Among 12 crystals of space group P4/nmm, one with an effective electron mass of 0.590 mₑ, within 0.010 mₑ, is to be found. Candidates are calculated one by one with LDA in VASP.

We start from known values. The band gap of each candidate has been calculated before, and the table shows the results.

```
candidate  band gap (eV)
BaAuTeF              0.6
KNaTe                2.0
KCuTe                0.6
KMgSb                1.3
CaClF                5.3
CuBiSO               0.6
KTlTeCl6             2.1
LiBeAs               0.9
BaHI                 2.2
NaCuS                0.4
MgCdO2               0.8
BaLiTeF              2.5
```

We can be guided by a trend seen before in crystals of space group P4/nmm: those with a larger band gap mostly have a larger effective electron mass.

We start with KNaTe. The calculation gives 0.208 mₑ. The value falls short, which points to a crystal with a larger band gap. For CaClF (band gap 5.3 eV) the calculation yields 0.589 mₑ. This crystal meets the requirement, and we stop here after two runs.